A crystal with an ionisation energy of 5.36 eV (tolerance 0.07 eV) is sought among 11 films that contain oxygen. Each candidate is calculated in turn, using PBE in the unnamed code. For reference, the mean nearest-neighbour distance of each candidate, known from previous calculations, is tabulated here.

```
candidate         crystal structure                    film  mean nearest-neighbour distance (Å)
Zn3CdO4(11-20)                 P3m1                   6.7 Å                               1.9524
MgZn2O3(010)                   Imm2                   9.8 Å                               1.9424
BaSr2CaO4(11-20)                  –  8 Å, Ca at the surface                               2.3557
MgGeO3(0001)                    R-3                  13.9 Å                               1.9168
TaVO5(010)                   P2_1/m                   3.7 Å                               1.7586
MgO(11-20)                 wurtzite                   6.6 Å                               1.9320
ZrGeO4(010)                    Cmmm                  16.9 Å                               1.9551
HgSnCO(11-20)                   R3m                   7.2 Å                               2.0388
TiZnO3(010)                  Pna2_1                   5.1 Å                               1.8601
LiNbO3(10-11)                     –   9 Å, O at the surface                               1.8893
SrCaTi2O6(100)                I-42m                   8.2 Å                               1.9965
```

Previous results show that, for films that contain oxygen, the mean nearest-neighbour distances and ionisation energies mostly move in opposite directions: a larger mean nearest-neighbour distance goes with a lower ionisation energy. The choice was made accordingly.

Starting with LiNbO3(10-11), an ionisation energy of 7.32 eV is obtained. The value exceeds the target. A larger mean nearest-neighbour distance is chosen, that of HgSnCO(11-20) (2.0388 Å), giving 5.34 eV. With this result the search ends, since this crystal is the one being looked for.